We look for the strain along [100] under uniaxial stress at which HfTi2CN2 (Imm2) has a uniaxial stress of -2.199 GPa, within 0.400 GPa, using PBEsol in VASP. Runs are possible only at the following settings: -1, -0.5, +0.5 and +1 %.

At +0.5 %, the first result is 2.184 GPa. The current result is too high. We know that more stretching needs more tensile stress, so we move to -1 %, and the value there is -4.547 GPa.

A linear estimate from the last two runs puts the target near -0.48 %. We run at -0.5 %, the closest setting available, and get -2.236 GPa. This result is close enough to -2.199 GPa, so we stop here.